Calculations with PBEsol in GPAW 26.7.0 were used to find at which biaxial strain in the (0001) plane the mean nearest-neighbour distance of GeSe (R3m) came to 2.6705 Å, within 0.0020 Å. No runs were possible at settings other than -1, 0, +1 and +2 %.

The starting point was -1 %, where the value came out as 2.6561 Å. The last value was too low. The next setting, 0 %, was taken from the side indicated by the fact that stretching a crystal usually moves its atoms apart, and the run gave 2.6702 Å. Since this lay within the tolerance, the search was complete.